### Which of the crystals of four elements has the wanted density

I search 10 crystals of four elements for a density of 6.22 g/cm³, within 0.30 g/cm³. Each candidate gets its own PBE calculation in CP2K 2026.2.

Here is the known mean atomic mass of every candidate.

```
candidate    structure  mean atomic mass (u)
Al2B2SbN3         Amm2                    30
Sc3AlInN5           Cm                    35
Pd2Pt2Si3Ge         Pm                    95
BaCa2AsP          P4mm                    65
Y2ScInN4          R-3m                    49
MgCdW2O6            R3                    60
CaSn2PbO6         Amm2                    58
NbW2CN2           P3m1                    83
Al2InAsP2         P3m1                    51
Ga2InSbN2         Imm2                    67
```

I let earlier results for crystals of four elements guide the choice. In those, the density is mostly higher where the mean atomic mass is higher. My first calculation is for BaCa2AsP and gives 2.93 g/cm³. Too low, so I move to a higher mean atomic mass. Pd2Pt2Si3Ge has 95 u and comes out at 10.04 g/cm³. The linear estimate from the last two results points to a mean atomic mass of about 79 u. NbW2CN2 is nearest among those left, with 83 u, and comes out at 13.03 g/cm³. Against the rule of thumb, NbW2CN2 takes me further from the target. Clearly more than the mean atomic mass matters. Since the result lies above the target, I pick Ga2InSbN2, whose mean atomic mass is lower at 67 u. It gives 6.27 g/cm³. This lies within the tolerance, so the search ends with this crystal after four runs.